For ScAlInN3 (P3m1), the strain along [1-100] under uniaxial stress is sought at which the band gap amounts to 1.43 eV, with a tolerance of 0.01 eV. Calculations with PBE in GPAW serve to find it. Relaxation of the crystal structures had been carried out with LDA before the present calculations were made. The settings open to calculation are restricted to -4.5, -3, -1.5 and 0 %.

The first run, at 0 %, gives 1.72 eV. A value that is too high was obtained in the first run, which used the end point of the range of settings. The remaining settings all lie on one side of it, and −1.5 % is taken next. It gives 1.68 eV. A further step in the same direction is needed, and the run at −3 % gives 1.56 eV. A linear estimate from the last two runs places the target at about −4.6 %. The run is therefore made at −4.5 %, the nearest available setting, and yields 1.43 eV. With this result the target of 1.43 eV is reached within the tolerance, and the search is ended.